## Finding the biaxial strain in the (001) plane that gives Hf2TaNi2Si3 (Cm) a set volume per atom

We calculate the volume per atom of Hf2TaNi2Si3 (Cm) with SevenNet-0 in SevenNet at several values of the biaxial strain in the (001) plane until it equals 14.687 Å³ within 0.010 Å³. Only the settings -2.4, -1.6, -0.8 and 0 % are available for runs.

A first run at 0 % yields 14.798 Å³. The current value is too high. As stretching a crystal usually gives it more volume, -0.8 % is the setting to try next. It gives 14.692 Å³. This is within the tolerance of the target, so the search ends.